Out of 10 crystals that contain caesium, one is sought whose band gap equals 1.91 eV within 0.08 eV. The band gap is computed candidate by candidate with PBE in CP2K. The formation energy of every candidate is known from earlier calculations. The following table collects these values.

| candidate | structure | formation energy (eV/atom) |
|---|---|---|
| Cs2InAuI6 | P4/mmm | −0.98 |
| Cs2TaNbO6 | Pmm2 | −2.54 |
| CsAu3SbCl | P3m1 | −0.32 |
| Cs2Cd3As2Se | P6/mmm | 0.03 |
| Cs2RbPb3I9 | P-3m1 | −1.16 |
| CsW2Se6 | Fd-3m | −0.24 |
| CsSnI2Cl | Pmmm | −1.21 |
| Cs5AuSb2 | R-3m | −0.43 |
| Cs2Pb2Br3Cl3 | P-4m2 | −1.50 |
| Cs4PdPtF12 | R-3m | −2.17 |

For crystals that contain caesium, the band gap has mostly decreased as the formation energy increased in earlier results. The choice of the next candidate follows this pattern.

1. First, Cs2Cd3As2Se is examined. Its band gap is 0.00 eV.
2. Since the result is too low, a candidate with a lower formation energy is chosen. Cs2Pb2Br3Cl3 has a formation energy of −1.50 eV/atom and gives 1.88 eV.

This crystal is therefore the one sought, and the search ends.